**Selecting a crystal from cadmium-doped crystals by its change in volume per atom**

The aim of this numerical experiment is to find, among 11 cadmium-doped crystals, one whose change in volume per atom is 1.359 % within 0.090 %. The change in volume per atom is calculated with r2SCAN in VASP, one candidate at a time. Values of the distance to the site's neighbours from earlier calculations are available for all candidates and are listed below.

| candidate | crystal structure | defect | mean distance to neighbours (Å) |
|---|---|---|---|
| AlCuTeS | I2_12_12_1 | Cd-doped, cell of 32 atoms | 2.65 |
| SiC | P6_3mc | Cd-doped, cell of 32 atoms | 2.17 |
| NbAlWC | P6_3mc | Cd-doped, cell of 32 atoms | 2.98 |
| Al4GeO8 | C2/m | Cd-doped, cell of 26 atoms | 2.18 |
| ZnGeAs2 | I-42d | Cd-doped, cell of 32 atoms | 2.59 |
| AlPt3 | Cu3Au type | Cd-doped, cell of 32 atoms | 2.82 |
| GaAg2 | P-62m | Cd-doped, cell of 27 atoms | 2.88 |
| NaIO2F2 | Cmcm | Cd-doped, cell of 24 atoms | 2.25 |
| HfSiO4 | I4_1/amd | Cd-doped, cell of 36 atoms | 2.32 |
| Al2CuRu | P4/mmm | Cd-doped, cell of 32 atoms | 2.66 |
| AlInSbAs | P3m1 | Cd-doped, cell of 36 atoms | 2.67 |

Earlier results for cadmium-doped crystals show that those with a larger distance to the site's neighbours mostly have a smaller change in volume per atom, and this guides the choice of the next candidate. The calculation for Cd-doped SiC, the first candidate, yields 3.106 %. Since the result lies above the target, we turn to a crystal with a larger distance to the site's neighbours, namely Cd-doped ZnGeAs2 at 2.59 Å. It gives 1.560 %. By a straight line through the last two results, the target lies near a distance to the site's neighbours of 2.64 Å. Cd-doped AlCuTeS comes closest among the rest (2.65 Å) and gives 1.332 %. That agrees with the target of 1.359 % closely enough, so this is the crystal in question, and the search stops.